Finding the share of Mg replaced by Cd at which MgZnO2 (P-4m2) reaches a target density

Finding the share of Mg replaced by Cd at which the density of MgZnO2 (P-4m2) is 6.082 g/cm³, within 0.100 g/cm³, took several PBE calculations in the unnamed plane-wave code, which I describe below. I should add that I can only run the calculations at 0, 33.3, 66.7 and 100 % and at nothing in between.

The first run, at 33.3 %, gave 4.851 g/cm³. Since the result was too low and one point alone gives no direction, I added a run at 0 %, which came out at 4.125 g/cm³. Drawing a straight line through the last two results puts the target at roughly 90 %. The closest setting I could use was 100 %, and there the result was 6.036 g/cm³. Since this lies within the tolerance, the search was complete after three runs.